Which value of the thickness of a film with (10-10) faces gives ScHfSi (P6_3/mmc) the required surface energy

We want the thickness of a film with (10-10) faces that brings the surface energy of ScHfSi (P6_3/mmc) to 1.342 J/m², with a tolerance of 0.009 J/m². To find it, we run calculations with PET-OMat-S in UPET at several settings. The available settings are limited to 4, 8.1, 12.1 and 16.1 Å.

The first run, at 12.1 Å, gives 1.512 J/m². The value is above the target, but a single run does not show the direction. A second run at 8.1 Å gives 1.500 J/m². That step helped but fell short. Going on to 4 Å gives 1.339 J/m². That is close enough to the target of 1.342 J/m², and we can stop.